The task is to find the biaxial strain in the (001) plane at which BaPtSi3 (I4mm) has a minimum optical phonon frequency of 119.9 cm⁻¹, within 0.6 cm⁻¹. The calculations use PET-OMAD-S in UPET. The available settings are limited to -4.5, -3, -1.5 and 0 %.

A first calculation at 0 % yields 111.9 cm⁻¹. The first run used an end setting. Its result is too low. So the remaining candidates all lie on one side. The run at -1.5 % comes next. It yields 116.1 cm⁻¹. A straight line through the last two runs reaches the target near -2.9 %. The nearest available setting is -3 %, which gives 119.8 cm⁻¹. The result is close enough to the target. No further runs are needed.